# Matching a required minimum direct gap within crystals of space group P3m1

The question is which of 9 crystals of space group P3m1 has a minimum direct gap of 2.0 eV, within 0.1 eV. I calculate the minimum direct gap with r2SCAN in the unnamed code, one candidate at a time.

The table below lists the volume per atom of each candidate from earlier calculations.

```
candidate    volume per atom (Å³)
GeSiC2                       11.1
Zn2TeSe                      25.6
Al3Ga2InSb6                  30.2
Al2InAs2P                    23.8
Si7SnC8                      11.0
Sc4AlBN6                     12.5
YAlInN3                      11.8
NaLiO2                       10.3
Zn5CdTe5S                    28.1
```

Earlier results for crystals of space group P3m1 show that those with a larger volume per atom mostly have a smaller minimum direct gap. This relation guides the choice among the candidates. For Zn2TeSe, the first candidate, I get 1.0 eV. Since the result is below the target, I picked a crystal with a smaller volume per atom: Al2InAs2P, at 23.8 Å³. It gives 2.0 eV. That matches the target of 2.0 eV, and the search ends after two runs.